**The minimum direct gap of crystals that contain potassium and a search for a set value**

We look for a crystal among 8 crystals that contain potassium with a minimum direct gap of 2.08 eV. A result within 0.10 eV counts. Each candidate is calculated on its own with HSE06@PBE in GPAW 26.7.0. The structures used here come from an earlier relaxation with r2SCAN.

Below is the known mean atomic mass for each candidate.

```json
[
  {"candidate": "K2NaAlF6", "structure": "Fm-3m", "mean atomic mass (u)": 24},
  {"candidate": "K2As4S7", "structure": "C2/c", "mean atomic mass (u)": 46},
  {"candidate": "Cs2KInI6", "structure": "Fm-3m", "mean atomic mass (u)": 118},
  {"candidate": "RbKCd2F6", "structure": "Fm-3m", "mean atomic mass (u)": 46},
  {"candidate": "K3NaTe2O8", "structure": "P-3m1", "mean atomic mass (u)": 37},
  {"candidate": "KTaO3", "structure": "cubic perovskite", "mean atomic mass (u)": 54},
  {"candidate": "K2GaBO4", "structure": "F-43m", "mean atomic mass (u)": 28},
  {"candidate": "KSrCO3F", "structure": "P-6m2", "mean atomic mass (u)": 29}
]
```

Among crystals that contain potassium, a higher mean atomic mass mostly goes with a smaller minimum direct gap. This is known from earlier results. It guided my choice.

The search begins with K2As4S7. Its minimum direct gap is 2.71 eV.

Since the result is too high, we look for a higher mean atomic mass. KTaO3 has 54 u. Its result is 4.53 eV.

For KTaO3, the result went the wrong way. The rule of thumb does not hold here. The mean atomic mass alone does not decide the result. The search goes on. Since the result is too high, we look for a higher mean atomic mass. Cs2KInI6 has 118 u. Its result is 2.14 eV.

This result is within the tolerance, so the search is over. This is the crystal we wanted.